I searched 15 films with (110) faces for an electron affinity of 4.455 eV, with a tolerance of 0.070 eV, calculating one candidate at a time with PBEsol in VASP. From earlier calculations I already had the band gap of each candidate:

\begin{tabular}{lrrr}
\hline
candidate & crystal structure & film & band gap (eV) \\
\hline
BeSe(110) & zinc blende & 7.3 Å & 2.4 \\
Mg4ZnO5(110) & I4/m & 18.9 Å & 2.5 \\
SiTe2(110) & I-42d & 20.0 Å & 0.9 \\
Na2Mg2SbAs(110) & Pmma & 9.0 Å & 0.9 \\
Zr3W2O10(110) & – & 7 Å, W at the surface & 0.3 \\
SiO2(110) & rutile & 11.9 Å & 3.9 \\
Mg2SeS(110) & P4/mmm & 8.0 Å & 2.3 \\
Ga2AsP(110) & I-42d & 17.7 Å & 0.8 \\
SiC(110) & zinc blende & 6.2 Å, H-capped & 2.3 \\
HfSiO4(110) & F-43m & 11.6 Å & 0.9 \\
YSc4GaN6(110) & – & 9 Å, Ga at the surface & 0.3 \\
NaAgCl2(110) & P4/mmm & 8.3 Å & 1.4 \\
HgTe(110) & zinc blende & 11.6 Å & 0.4 \\
BaTe(110) & rock salt & 19.7 Å & 1.2 \\
AlGaInP3(110) & C222\_1 & 5.3 Å & 1.0 \\
\hline
\end{tabular}

I chose the next candidate using a trend from earlier results: for films with (110) faces, a larger band gap mostly means a smaller electron affinity. I began with Mg2SeS(110). Its electron affinity comes out at 3.225 eV. The value is too low, so Ga2AsP(110) is tried next for its smaller band gap of 0.8 eV. It gives 4.230 eV. The straight line through the last two points hits the target around a band gap of 0.5 eV. HgTe(110) is closest among the rest, with 0.4 eV, and gives 4.453 eV. So this crystal is the answer, after three runs.